The question here is which pressure brings the density of CsCl (CsCl type) to 3.31 g/cm³, with a tolerance of 0.08 g/cm³. The runs were done with r2SCAN in the unnamed plane-wave code. Only the settings -2, -1, 0, 0.3, 1.5, 3, 5 and 7.5 GPa are available for runs.

The first run, at 0 GPa, gives 3.94 g/cm³. The value so far is too high. Since pressure raises the density, the next run uses -2 GPa, which gives 3.33 g/cm³. This result is close enough to 3.31 g/cm³, so we stop here.